At which biaxial strain in the (0001) plane does the in-plane stress of CdFe3Sn (R3m) reach -3.35 GPa, within 0.30 GPa? I answer this question with PET-OMat-S calculations in UPET 0.3.1. The settings at which I am able to carry out runs are -1.5, -0.75, +0.75 and +1.5 %.

At +1.5 % the calculation gives 2.78 GPa. My result is too high at this point. Since more stretching needs more tensile stress, the next setting should be +0.75 %. It gives 1.45 GPa.

From the last two runs, a straight line suggests about -1.96 %. I take -1.5 %, the nearest available setting, which gives -3.46 GPa. With this I have reached -3.35 GPa within the tolerance, after three runs in all.